**Ru9Re (P-6m2): the biaxial strain in the (0001) plane for a given density**

This search looks for the biaxial strain in the (0001) plane that gives Ru9Re (P-6m2) a density of 14.059 g/cm³ ± 0.020 g/cm³. The runs are made with LDA in GPAW 26.7.0. Runs are possible only at -1, -0.5, 0, +0.5 and +1 %.

At 0 %, the first calculation gives 13.857 g/cm³. So far the value is too low. It is known that stretching a crystal usually lowers its density. This points to -1 % as the next setting. The result is 14.064 g/cm³. This is within the tolerance of the target. The search ends with two runs in total. An exact value of 14.059 g/cm³ would lie at about -0.976 %, by interpolation between the runs.